One of 15 films that contain gallium is to be found whose ionisation energy is 4.697 eV, to within 0.030 eV. PBEsol calculations in Quantum ESPRESSO treat one candidate at a time. Known band gaps of the candidates, from earlier calculations:

| candidate | crystal structure | film | band gap (eV) |
|---|---|---|---|
| Al2Ga5N7(110) | – | 11 Å, Al at the surface | 1.654 |
| GaIn2AsP2(11-20) | P3m1 | 8.2 Å | 1.156 |
| Ga2AsP(010) | Cm | 5.9 Å | 0.897 |
| Ga2In3P5(100) | C2 | 13.5 Å | 1.126 |
| Al2GaInSb4(11-20) | R3m | 11.0 Å | 0.491 |
| Al3Ga2P4N(010) | Cm | 7.4 Å | 1.412 |
| AlGa2SbAs2(11-20) | P3m1 | 8.3 Å | 0.792 |
| Al2GaIn2As5(010) | Cm | 4.1 Å | 1.632 |
| Ga4CdSb4S(11-20) | R3m | 4.3 Å | 1.169 |
| GaSb(10-10) | wurtzite | 14.9 Å | 0.383 |
| GaAs(110) | – | 8 Å, As at the surface | 0.969 |
| GaCuO2(11-20) | P6_3/mmc | 5.9 Å | 0.795 |
| GaInAsN(11-20) | P3m1 | 3.7 Å | 1.765 |
| AlGaAsP(11-20) | – | 8 Å, As at the surface | 0.983 |
| GaAlAs2(11-20) | R3m | 8.0 Å | 0.962 |

Earlier results for films that contain gallium show that those with a larger band gap mostly have a higher ionisation energy. This guides the choice. Starting with Ga4CdSb4S(11-20), the calculation gives 4.970 eV. The value exceeds the target, so the choice moves to a smaller band gap. GaCuO2(11-20) (0.795 eV) gives 4.912 eV. To lower the result, the next crystal has a smaller band gap: Al2GaInSb4(11-20), 0.491 eV, giving 4.718 eV. This matches the target of 4.697 eV, so this crystal is the one sought. The search ends after three runs.